### Finding the biaxial strain in the (0001) plane that gives Zn2GeSnO6 (R3) its desired volume per atom

At which biaxial strain in the (0001) plane does the volume per atom of Zn2GeSnO6 (R3) reach 10.923 Å³, within 0.020 Å³? Calculations with PBE in the unnamed plane-wave code are used to answer this question. Within this study, a crystal can be computed at 0, +1, +2 and +3 % only.

At +2 %, the starting point, the calculation returns 11.059 Å³. It is well established that stretching a crystal usually gives it more volume. As the current result was too high, the setting +1 % was the sensible next choice, and it returned 10.930 Å³. The value is acceptably close to 10.923 Å³, and no further runs are required.